Using PBEsol in VASP, the strain along [100] under uniaxial stress was adjusted from run to run to bring the uniaxial stress of Nb6W (Fmmm) to 2.49 GPa, within 0.50 GPa. The available settings are limited to -2.4, -1.2, +1.2 and +2.4 %.

Starting at +2.4 %, the value obtained is 4.84 GPa. The current value is too high, and more stretching needs more tensile stress. The search therefore continued with +1.2 %, which produced 2.35 GPa.

The value is accepted, being within the tolerance, and the search ends. An interpolation between the calculated points places exactly 2.49 GPa at about +1.27 %.